Search among 13 films that contain cobalt for a net spin moment per atom of 0.7 μB, within 0.1 μB. Each net spin moment per atom is calculated separately, with LDA in GPAW 26.7.0. The crystal structures were relaxed beforehand with a different method, PBEsol. Earlier calculations give the density of states near the Fermi level of each candidate:

\begin{tabular}{lrrr}
\hline
candidate & crystal structure & film & DOS within 0.2 eV of the Fermi level (states/eV per atom) \\
\hline
CoCu5Pt(010) & Cm & 6.5 Å & 0.7 \\
Co2PdPt(001) & – & 9 Å, Pt at the surface & 1.3 \\
SrCo2As2(101) & I4/mmm & 7.4 Å & 0.6 \\
CoRuSi2(100) & P2\_1 & 9.1 Å & 0.5 \\
VCo2Si3(111) & – & 12 Å, V at the surface & 0.5 \\
CoRh(10-10) & R-3m & 3.8 Å & 1.7 \\
Fe3Co(010) & Cmmm & 4.0 Å & 1.0 \\
MnCoMoB4(001) & – & 12 Å, Mn at the surface & 0.5 \\
Co2Pd3(111) & – & 11 Å, Co at the surface & 1.3 \\
TiCoCu(001) & – & 9 Å, Co at the surface & 1.0 \\
Co2Cu3(001) & Immm & 18.9 Å & 0.9 \\
FeCo3(111) & Cu3Au type & 4.0 Å & 1.0 \\
CoCu(10-10) & P-3m1 & 8.6 Å & 0.7 \\
\hline
\end{tabular}

Among films that contain cobalt, earlier results link the two properties. When the density of states near the Fermi level is higher, the net spin moment per atom is mostly larger. The choice follows this.

Start with VCo2Si3(111). Result: 0.0 μB.

Too low. Next comes a crystal with a higher density of states near the Fermi level, CoCu5Pt(010) (0.7 states/eV per atom). Result: 0.2 μB.

The value falls short. The choice moves to a higher density of states near the Fermi level: Co2Cu3(001), at 0.9 states/eV per atom. It gives 0.6 μB.

The tolerance is met, so this is the crystal we wanted.